The aim is to find the pressure at which the Fermi velocity of TiSnN2 (R-3m) comes to 2.876 ×10⁵ m/s, within 0.005 ×10⁵ m/s, using PBEsol calculations in Quantum ESPRESSO 7.5. The accessible settings are limited to 0, 5, 10 and 15 GPa, and no intermediate values can be run.

A first run at 15 GPa yields 2.765 ×10⁵ m/s.
Because the opening run used the extreme setting and fell short of the target, the remaining options all lie on one side of it. Next in line is 5 GPa, with a result of 2.806 ×10⁵ m/s.
A run further on, at 0 GPa, follows because the last step went the right way but stopped short. It gives 2.875 ×10⁵ m/s.
Here the result falls within the tolerance, which concludes the search.